**Search among crystals that contain vanadium for a target volume per atom**

The question is which of 13 crystals that contain vanadium has a volume per atom of 14.07 Å³, within 0.50 Å³. The volume per atom is calculated with PBE in VASP, one candidate at a time.

The table lists the known mean atomic mass of each candidate.

| candidate | mean atomic mass (u) |
|---|---|
| VSi2 (P6_422) | 35.70 |
| CsVH3 (P6_3/mmc) | 37.38 |
| VSi2 (I4/mmm) | 35.70 |
| VRhBr2 (P6_3/mmc) | 78.41 |
| VH4 (Im-3m) | 10.99 |
| LiV (CsCl type) | 28.94 |
| CaV2 (fluorite) | 47.32 |
| VBe3 (Fm-3m) | 19.49 |
| VCrC2 (P6/mmm) | 31.74 |
| VRu2Si6 (Fm-3m) | 46.84 |
| SrVO3 (P4/mmm) | 37.31 |
| VSbS4 (F-43m) | 50.16 |
| VGe3 (P6/mmm) | 67.21 |

Earlier results cover crystals that contain vanadium. Within this group, the volume per atom is mostly larger when the mean atomic mass is higher. This trend guides the next choice.

LiV is calculated first. It gives 13.10 Å³. The value lies below the target. So the next candidate should have a higher mean atomic mass. VCrC2 is chosen, at 31.74 u. Its result is 14.38 Å³. This crystal is the one sought. The search ends after two runs.